On the biaxial strain in the (001) plane required for a given strain normal to the plane of ZrTiWSi6 (P2)

Calculations with r2SCAN, performed in VASP 6.6.1, are used to determine the biaxial strain in the (001) plane at which ZrTiWSi6 (P2) attains a strain normal to the plane of 0.508 %, to within 0.070 %. The set of settings at which calculations were possible is limited to -1.5, -0.75, +0.75 and +1.5 %.

A first run is made at +0.75 %, giving −0.303 %. The search has so far produced a value that is too low. As a crystal that is stretched in a plane usually gets thinner across it, the next run is made at −1.5 %, which returns 0.655 %. With the target bracketed by the runs at −1.5 % and +0.75 %, the next calculation is made at −0.75 %, within that interval, yielding 0.314 %. No setting satisfies the requirement. The target, 0.508 %, falls between the results obtained with the neighbouring settings −1.5 % and −0.75 %, and neither is within the tolerance. Setting −1.5 % comes nearest, with 0.655 %. Interpolating linearly between the two gives approximately −1.18 %.